The task is to find the biaxial strain in the (001) plane at which the in-plane stress of CoNi2Cu (C2/m) reaches -7.64 GPa, within 0.70 GPa. We answer this with PBEsol calculations in VASP 6.6.1. Calculations are available only at the following settings: -2, -1, +1 and +2 %.

The search begins with a run at -1 %, which gives -3.54 GPa. So far the result is too high, and more stretching needs more tensile stress. The search therefore moves to -2 %, on the side that corrects this, and obtains -7.38 GPa. That is close enough to -7.64 GPa to fall within the tolerance, and the search stops after two runs.